This search goes through 10 crystals of space group Fm-3m that contain fluorine to find one with a formation energy of -3.312 eV/atom, within 0.020 eV/atom. The formation energy is calculated for one candidate at a time, using r2SCAN in GPAW 26.7.0.

We start from the mean nearest-neighbour distance of the candidates, which earlier calculations have already provided.

\begin{tabular}{lr}
\hline
candidate & mean nearest-neighbour distance (Å) \\
\hline
Cs2GeF6 & 2.1224 \\
Rb2PdF6 & 2.1712 \\
Cs2SnF6 & 2.2540 \\
Na3InF6 & 2.2502 \\
Na3YF6 & 2.3260 \\
K2SnF6 & 2.1888 \\
ZrNbF6 & 2.0634 \\
TiVF6 & 1.9120 \\
Cs2SiF6 & 2.0371 \\
CaSnF6 & 1.9991 \\
\hline
\end{tabular}

For crystals of space group Fm-3m that contain fluorine, earlier results suggest that the mean nearest-neighbour distance and the formation energy tend to rise together: a larger mean nearest-neighbour distance mostly means a higher formation energy. That guides which candidate to try. The first candidate is TiVF6, and its formation energy comes out as -3.477 eV/atom. Since that falls short, we go for a larger mean nearest-neighbour distance. CaSnF6, with a mean nearest-neighbour distance of 1.9991 Å, gives -3.321 eV/atom. The result falls inside the tolerance, so this crystal is the one we were after.